To find the share of Al replaced by Ga giving AlCdAsSe (R3m) a Poisson's ratio of 0.305 (tolerance 0.001), a series of r2SCAN calculations was run in VASP. Permitted settings for the runs: 0, 33.3, 66.7 and 100 %.

The search starts at 100 %, with a result of 0.296.
Because the first run was made at an end setting and gave a value below the target, the search can continue on one side only. The next run uses 33.3 % and gives 0.302.
The target has not yet been reached in this direction, and 0 % is tried next. The result is 0.305.
The result is within the tolerance, so no further runs are needed. Total: three runs.